Among 13 crystals that contain copper, which one reaches a maximum zone-centre phonon frequency without LO shift of 721.66 cm⁻¹ within 20.00 cm⁻¹? PBE+D3(BJ) calculations in CP2K 2026.2 test one candidate at a time. From earlier calculations, the candidates have the following values of mean nearest-neighbour distance:

| candidate | mean nearest-neighbour distance (Å) |
|---|---|
| ZnAlCuP2 (Pmmm) | 2.4415 |
| InCuO2 (P6_3/mmc) | 1.9402 |
| In2CuSbS2 (I-4m2) | 2.4941 |
| CuSe (P4/nmm) | 2.4355 |
| GaCuI4 (P2/m) | 2.8267 |
| GaCuCl4 (P2/m) | 2.4036 |
| ZnAlCuBi2 (Pmmm) | 2.7244 |
| CuAuSn8 (C222) | 2.8178 |
| CuSn4 (Ccce) | 2.7876 |
| CdCu2SnSe4 (I-42m) | 2.4653 |
| LaZnCu (Imm2) | 2.7569 |
| Al3Cu (I4/mmm) | 2.7339 |
| GaInCu2O4 (P-3m1) | 1.9246 |

Earlier results for crystals that contain copper show that those with a larger mean nearest-neighbour distance mostly have a lower maximum zone-centre phonon frequency without LO shift. This guides the choice among the candidates.

First comes CuAuSn8. Its maximum zone-centre phonon frequency without LO shift is 175.86 cm⁻¹. This is too low, so the next candidate has a smaller mean nearest-neighbour distance: InCuO2, at 1.9402 Å. It gives 695.45 cm⁻¹. Too low, so the search moves to a smaller mean nearest-neighbour distance. The choice is GaInCu2O4, with 1.9246 Å, which gives 708.49 cm⁻¹. This is the crystal that was looked for, and the search stops here.